At which strain along [001] under uniaxial stress does the density of Ni3IrSi4 (Cc) come to 7.82 g/cm³, within 0.01 g/cm³? We answer this with PET-OMat-S calculations in UPET. Runs are available at -0.8, 0, +0.8 and +1.6 % and at no other setting.

Our first run uses 0 % and returns 7.79 g/cm³.

It is known that stretching a crystal usually lowers its density. As the present result is too low, the search continues with -0.8 % and finds 7.82 g/cm³. The value is close enough to the target, so the search concludes after two runs.